Finding a target band gap among crystals that contain beryllium

The target is a band gap of 2.402 eV, with a tolerance of 0.100 eV, among 10 crystals that contain beryllium. Each candidate is calculated separately with PBEsol+D3(BJ) in GPAW 26.7.0. All geometries come from an earlier relaxation with r2SCAN.

For each candidate the mean atomic mass is already available, as listed here.

\begin{tabular}{lrr}
\hline
candidate & structure & mean atomic mass (u) \\
\hline
Zn4BeSe5 & I-4 & 66.54 \\
BeCd4Se5 & I-4 & 85.35 \\
ZnBeO2 & I-42d & 26.60 \\
BeCdSe2 & P-4m2 & 69.84 \\
BeSe & zinc blende & 43.99 \\
BeAu & P2\_13 & 102.99 \\
Be2HgP2 & P-3m1 & 56.11 \\
MgBeSe2 & P3m1 & 47.81 \\
ZnBeSe2 & I-42d & 58.08 \\
Be2TeSe & I-42d & 56.15 \\
\hline
\end{tabular}

In earlier results for crystals that contain beryllium, the mean atomic mass and the band gap mostly move in opposite directions. A higher mean atomic mass therefore points to a smaller band gap, and that guides the choice. The search begins with Be2TeSe, which gives 3.594 eV. The last result lies above the target. Going to a higher mean atomic mass, the choice is BeCdSe2 with 69.84 u, giving 1.384 eV. Linearly, the last two results point to a mean atomic mass near 63.53 u. The next candidate is Zn4BeSe5, whose mean atomic mass of 66.54 u is nearest, and it gives 1.663 eV. Too low. The next candidate is ZnBeSe2, whose mean atomic mass is lower at 58.08 u, and it gives 2.421 eV. That result is within the tolerance of the target, so this is the crystal the search was after.